One at a time, 9 crystals of space group Pm are calculated with PBE in the unnamed code until one has an effective electron mass of 1.44 mₑ, within 0.03 mₑ.

The band gap of the candidates, taken from earlier calculations, is listed below.

```
candidate     band gap (eV)
KNaH2SeS                2.5
Mg3ZnSn2O8              2.3
Y2ScIn3N6               0.8
SiGe2SnO8               1.4
ScAlGa2N4               2.6
BaSrTi2O6               2.3
La2LuYO6                4.0
ScAl2InCd2O8            1.6
MgZnCd2S3O              0.7
```

The choice is guided by earlier results for crystals of space group Pm: where the band gap is larger, the effective electron mass is mostly larger as well.

For ScAlGa2N4, the first candidate, the effective electron mass is 0.27 mₑ.

Too low. Moving to a larger band gap, the next candidate is La2LuYO6 (4.0 eV), which yields 1.42 mₑ.

The search therefore ends here with the crystal sought.